At which biaxial strain in the (110) plane does the band gap of KLaSn2O6 (P4/mmm) attain 1.57 eV, within a tolerance of 0.01 eV? This question is addressed by LDA calculations in Quantum ESPRESSO. In the present work, only the settings 0, +0.5, +1 and +1.5 % were accessible to calculation.

The first run, at 0 %, gives 1.75 eV. A result that is too high at the outermost setting leaves only one direction open. The subsequent run therefore used +0.5 %, for which the value was 1.66 eV.

A linear estimate from the last two runs gives about +1.00 %. The nearest setting that can be used is +1 %, yielding 1.57 eV. With this result inside the tolerance, the search is complete after three runs in total.